Among 10 crystals of four elements, one with a Debye temperature of 536.1 K (tolerance 10.0 K) is sought. Each candidate is calculated separately, PBEsol in CP2K 2026.2. Each candidate's mean nearest-neighbour distance is already known from earlier calculations, as listed below.

```
candidate          mean nearest-neighbour distance (Å)
SrAlSnH (P3m1)                                  2.2098
AlGaIn2O6 (R3)                                  1.9866
GeSnTeS (R3m)                                   2.8352
LiTa2AgO6 (R3)                                  1.9945
Al2GaInS6 (P-3m1)                               2.4037
Ca3La3CdPb (R-3m)                               3.5267
TaPbNO2 (P4/mmm)                                2.1805
Ti6AlSnC2 (Fm-3m)                               2.2654
ZrNbPb2O6 (Fm-3m)                               2.2055
Zn4TeSeS2 (P3m1)                                2.3951
```

Earlier results for crystals of four elements show that those with a larger mean nearest-neighbour distance mostly have a lower Debye temperature. This guides the choice of the next candidate.

First candidate: GeSnTeS, Debye temperature 245.5 K. Too low, so a crystal with a smaller mean nearest-neighbour distance is next: AlGaIn2O6 (mean nearest-neighbour distance 1.9866 Å). It gives 534.6 K. That is within the tolerance around the target of 536.1 K, so this crystal is the answer. The search took two runs.